## A target shear modulus among crystals of space group Cm

So here's the problem: of 9 crystals of space group Cm, which one has a shear modulus of 131.1 GPa, to within 4.0 GPa? We'll compute the shear modulus one candidate at a time, with PET-OMAD-S in UPET 0.3.1. So before starting, here is the volume per atom of each candidate, as found in earlier calculations.

```
candidate	volume per atom (Å³)
Ga3InN4	12.377
In5Bi2AsP2	30.335
MgAl4GeN6	10.908
PtW2Si3	14.011
Al6Sb3AsP2	24.937
Zn2Al5Cu3	14.505
HfWN2	10.841
Ba3Pd6Sb2AsP3	21.788
Ti3Mo3C5	10.825
```

So for crystals of space group Cm, the earlier results suggest a rule: when the volume per atom is larger, the shear modulus is mostly lower. We use that to pick candidates.

We start with PtW2Si3, and its shear modulus comes out at 72.6 GPa.

Since that's too low, we look for a smaller volume per atom. For Ti3Mo3C5 the volume per atom is 10.825 Å³, and the result is 132.4 GPa.

So this crystal is the match, and the search ends after two runs.